## Finding the biaxial strain in the (0001) plane that gives Y2GeSb2Te7 (P3m1) a chosen strain normal to the plane

For Y2GeSb2Te7 (P3m1), we look for the biaxial strain in the (0001) plane that gives a strain normal to the plane of 1.273 % within 0.200 %. The strain normal to the plane is calculated with rev-vdW-DF2, using Quantum ESPRESSO. Only the following settings can be used in a run: -3, -1.5, +1.5 and +3 %.

We start at +1.5 %. The result is −1.173 %.

The next run uses −3 % and gives 2.284 %. This choice follows from two facts: the value so far is too low, and a crystal that is stretched in a plane usually gets thinner across it.

The linear estimate from the last two runs is about −1.7 %. At −1.5 %, the nearest available setting, the result is 1.150 %.

This result is within the tolerance, and the search ends after three runs.